At which strain along [100] under uniaxial stress does the transverse strain of Sr2CoCuO6 (P4/mmm) come to -0.57 %, within 0.06 %? We answer this with PBEsol runs in VASP 6.6.1. We can run the calculations only at -2, -1, +1 and +2 %.

We begin with +1 %, which yields -0.31 %. So far the value is too high, and a crystal that is stretched in one direction usually shrinks across it. This points to +2 % as the next setting. It gives -0.60 %. This meets the target of -0.57 %, so no further runs are needed.